## Screening crystals that contain indium for a target elastic constant C11

The aim is to identify which of 9 crystals that contain indium has an elastic constant C11 of 147 GPa, within 4 GPa. The elastic constant C11 is calculated for one candidate at a time, using BEEF-vdW in VASP. For all candidates, the formation energy has already been calculated. The values are collected below.

\begin{tabular}{lrr}
\hline
candidate & structure & formation energy (eV/atom) \\
\hline
In2Co & P4/mmm & 0.08 \\
InFeCo2 & Heusler & 0.07 \\
InAgS2 & I-42d & -0.48 \\
In2Rh & antifluorite & -0.26 \\
CuInS2 & P-4m2 & -0.54 \\
Y3InO & Pm-3m & -1.44 \\
In2Rh & P4/mmm & -0.27 \\
AlGaIn2Sb4 & P-4m2 & -0.12 \\
Ba3InO & Pm-3m & -1.29 \\
\hline
\end{tabular}

In earlier results for crystals that contain indium, those with a higher formation energy have mostly shown a higher elastic constant C11. The search makes use of this relation when selecting candidates.

Starting with Y3InO, the result obtained is 139 GPa. Since the result falls short of the target, the next candidate should have a higher formation energy. CuInS2, at -0.54 eV/atom, is selected and yields 104 GPa. Against the expected trend, CuInS2 lies further from the target than before. The formation energy evidently does not determine the result alone, and the search proceeds. Since the result falls short of the target, the next candidate should have a higher formation energy. AlGaIn2Sb4, at -0.12 eV/atom, is selected and yields 71 GPa. The calculation for AlGaIn2Sb4 moves the result away from the target. Since this contradicts the rule of thumb, the formation energy cannot be the only relevant factor. The search proceeds with the remaining candidates. As the result is too low, a candidate with a higher formation energy is taken next. For In2Co (0.08 eV/atom), the calculation gives 149 GPa. The value agrees with the target of 147 GPa within the tolerance, so this crystal is the one being looked for.